# Tuning the volume per atom of ScInN2 (C2/m) by biaxial strain in the (001) plane

At which biaxial strain in the (001) plane does ScInN2 (C2/m) have a volume per atom of 12.182 Å³? Tolerance 0.020 Å³. Runs use MACE-MPA-0 in MACE 0.3.16. The available settings are 0, +0.75, +1.5 and +2.25 %. Nothing in between can be run.

First calculation at +2.25 % gives 12.586 Å³. Value too high at this point. Stretching a crystal usually gives it more volume, so we try +0.75 % next. The run gives 12.316 Å³. From a straight line through the last two results: about +0.01 %. Nearest setting, 0 %, gives 12.186 Å³. This meets the target of 12.182 Å³. Done after three runs.